In search of the right strain along [001] under uniaxial stress: the mean nearest-neighbour distance of SnBi2Te4 (I-4m2)

At which strain along [001] under uniaxial stress does the mean nearest-neighbour distance of SnBi2Te4 (I-4m2) reach 3.156 Å, within 0.002 Å? Calculations with PBE in GPAW are used to answer this question. Within this study, a crystal can be computed at -1, -0.5, 0, +0.5 and +1 % only.

The first run, at 0 %, gives 3.145 Å.
It is well established that stretching a crystal usually moves its atoms apart. As the current result was too low, the setting +0.5 % was the sensible next choice, and it returned 3.153 Å.
That moved in the right direction, though not sufficiently. Continuing to +1 % yields 3.157 Å.
That meets the target: at +1 %, the value is 3.157 Å, and the search ends after three runs.